The task is to find the share of Al replaced by Ga that brings the distance to the site's neighbours of Al2PtRu (Heusler) to 2.6214 Å, within 0.0007 Å. Calculations with PET-OMat-S in UPET 0.3.1 answer it. At present the workflow accepts just the settings 0, 6.25, 12.5 and 25 %.

The first run, at 25 %, gives 2.6345 Å. At the outermost setting the first run gives a value that is too high. The remaining candidates all lie on one side, and the next run, with 6.25 %, gives 2.6317 Å. We keep the direction and extend the step to 0 %. The result is 2.6211 Å. This falls within the tolerance, which completes the search in three runs.